## Looking among crystals that contain strontium for a given formation energy

The question is which of 12 crystals that contain strontium has a formation energy of -2.8017 eV/atom, within 0.1000 eV/atom. We calculate the formation energy one candidate at a time, with PBE in CP2K 2026.2. The following table lists the volume per atom for each candidate, taken from earlier calculations.

```
candidate	structure	volume per atom (Å³)
SrTiO3	P4mm	12.4
SrTi2PbO6	Pmm2	13.8
BaSrTi2Te6	P-6m2	32.3
Sr2NbPbO6	P4/mmm	15.4
SrPb	Cmcm	38.0
Sr2ZrGeO6	C2/m	13.0
SrZrSO2	P4/mmm	18.2
SrTiSi2	Pmc2_1	22.6
SrHg2Si2	I4/mmm	23.6
Sr2ZrRuO6	I4/m	13.4
Sr2In2SnPb	P3m1	34.5
SrCaHf2O6	P4/mmm	13.9
```

Earlier results for crystals that contain strontium show that those with a larger volume per atom mostly have a higher formation energy, and this guides the choice. First we calculate Sr2In2SnPb and obtain -0.4274 eV/atom. Since the value is too high, we pick a candidate with a smaller volume per atom. That is Sr2NbPbO6, at 15.4 Å³, which yields -2.2332 eV/atom. Too high. The next candidate, Sr2ZrGeO6, has a smaller volume per atom of 13.0 Å³ and gives -2.7475 eV/atom. That matches the target of -2.8017 eV/atom, so this crystal is the one sought.